The question is which strain along [11-20] under uniaxial stress gives Li2TaNbO6 (R-3) a transverse strain of -0.23 %, to within 0.02 %, and it is answered by MACE-MPA-0 calculations in MACE. Calculations are available only at -1, -0.5, +0.5 and +1 %, so the answer has to be chosen from among these settings.

A first calculation at +0.5 % yields -0.11 %. As the value we have is too high, we use the fact that a crystal that is stretched in one direction usually shrinks across it to decide where to go next. This points to +1 %, for which the calculation gives -0.22 %. This is within the tolerance, so the search ends here after two runs.